Which pressure gives NiSe (NiAs type) a maximum zone-centre phonon frequency without LO shift of 243.14 cm⁻¹, within 1.00 cm⁻¹, is determined here by calculations with PBEsol in VASP 6.6.1. Runs could be performed at 0, 2.5, 5 and 7.5 GPa and at no other settings.

Starting at 5 GPa, the value obtained is 252.99 cm⁻¹. Since the value is too high and a single run gives no direction, a second one follows at 7.5 GPa, yielding 262.62 cm⁻¹. Drawing a straight line through the last two results puts the target near 2.4 GPa, so the next run is at 2.5 GPa, the closest setting available. It gives 243.05 cm⁻¹. The result falls within the tolerance, which concluded the search.